The search covers 10 crystals that contain oxygen, with a target band gap of 5.6 eV and a tolerance of 0.1 eV. The band gap of one candidate at a time is calculated with LDA in GPAW 26.7.0. The geometries used here had been relaxed with PBEsol. For every candidate, the mean atomic mass is known in advance, as listed here.

```json
[
  {"candidate": "SrCaSn2O6", "structure": "P4/mmm", "mean atomic mass (u)": 46.1},
  {"candidate": "Sr2ZrHfO6", "structure": "I4/m", "mean atomic mass (u)": 54.1},
  {"candidate": "ZrHfO4", "structure": "Cmmm", "mean atomic mass (u)": 55.6},
  {"candidate": "RbYSeO", "structure": "Pmm2", "mean atomic mass (u)": 67.3},
  {"candidate": "Hf2TiGeO8", "structure": "P2/m", "mean atomic mass (u)": 50.5},
  {"candidate": "ZrSiGe2O8", "structure": "P2/m", "mean atomic mass (u)": 32.7},
  {"candidate": "Sr2TiSnO6", "structure": "I4/m", "mean atomic mass (u)": 43.8},
  {"candidate": "GaAgSO", "structure": "R3m", "mean atomic mass (u)": 56.4},
  {"candidate": "SiO2", "structure": "P1", "mean atomic mass (u)": 20.0},
  {"candidate": "HfSi3O8", "structure": "C2/m", "mean atomic mass (u)": 32.6}
]
```

Earlier results for crystals that contain oxygen show that a higher mean atomic mass mostly comes with a smaller band gap. This trend guides the choice of candidates.

For Hf2TiGeO8, the first candidate, the band gap comes out as 2.1 eV.

The result is too low. The next candidate, HfSi3O8, has a lower mean atomic mass (32.6 u) and gives 3.3 eV.

The value lies below the target, so SiO2, whose mean atomic mass is lower at 20.0 u, is calculated next. It gives 5.6 eV.

The result agrees with the target of 5.6 eV within the tolerance. The search ends with this crystal.